This section searches 10 crystals that contain tellurium for a band gap of 3.041 eV, with a tolerance of 0.090 eV. The calculations use PBE0@PBE in GPAW 26.7.0 and proceed candidate by candidate. A separate relaxation with PBE supplied the crystal structures. The candidates and their known mean atomic masses appear in the table.

| candidate | mean atomic mass (u) |
|---|---|
| MgCd3HgTe5 (R3m) | 120.0 |
| Cd4PTe2Br (Pmm2) | 102.0 |
| Ge2TeSe (Pm) | 88.0 |
| ZnCd3HgTe5 (R3m) | 124.1 |
| Rb2TeBr6 (Fm-3m) | 86.4 |
| Rb2TeCl6 (Fm-3m) | 56.8 |
| ZnCd2Te3 (I-4m2) | 112.2 |
| TlSbTe2 (R-3m) | 145.3 |
| TeO3 (R-3c) | 43.9 |
| Ge2BiSbTe5 (Cm) | 123.8 |

Among crystals that contain tellurium, a higher mean atomic mass has in earlier results mostly gone together with a smaller band gap. The search draws on this tendency. The first candidate is Ge2TeSe. Its band gap comes out as 1.079 eV. Since the value is too low, the next candidate should have a lower mean atomic mass. For TeO3 (43.9 u), the result is 3.102 eV. With 3.102 eV, TeO3 lies within the tolerance. The search ends after two runs.